Setting share of Zr replaced by Hf to reach a given volume per atom in ZrSiSe (P4/nmm)

The share of Zr replaced by Hf giving ZrSiSe (P4/nmm) a volume per atom of 17.19 Å³ (within 0.01 Å³) is sought. Each run uses PET-OMAD-S+D3(BJ) in UPET 0.3.1. Runs are available only at 0, 25, 50, 75 and 100 %.

First run at 0 % gives 17.26 Å³. Result of the first run is above the target. That run already sat at the limit of the range, so the search can only move one way. 25 % gives 17.19 Å³. The result is close enough to 17.19 Å³. Search ends.